**Selecting by volume per atom among crystals that contain gallium**

In this section I look among 11 crystals that contain gallium for one whose volume per atom is 22.065 Å³, to within 0.500 Å³. Each candidate was calculated in turn with vdW-DF-C09, using SIESTA. To guide the search, I use the mean atomic mass, which is known for all candidates and given below.

| candidate | structure | mean atomic mass (u) |
|---|---|---|
| LaGaO3 | cubic perovskite | 51.33 |
| GaGe2SbTe5 | P3m1 | 108.30 |
| Sc2GaN3 | P-3m1 | 33.61 |
| Ga2InAs3 | P3m1 | 79.84 |
| Ga6SbAsP4 | C222 | 61.58 |
| GaBP2 | R3m | 35.62 |
| LuYGa2In4 | Pmm2 | 107.83 |
| Ga5SbAs4 | R3m | 77.01 |
| YGa5N6 | Cm | 43.46 |
| GaSe | rock salt | 74.35 |
| Ga2InCu | P4/mmm | 79.45 |

To choose among the candidates, I rely on a trend seen in earlier results for crystals that contain gallium: where the mean atomic mass is higher, the volume per atom is mostly larger as well.

For Ga2InAs3, the first candidate, I obtain 25.176 Å³. As the value is too high, I went on to Ga6SbAsP4, whose mean atomic mass of 61.58 u is lower. The calculation gives 22.431 Å³. This crystal is the one sought, and two runs were enough to find it.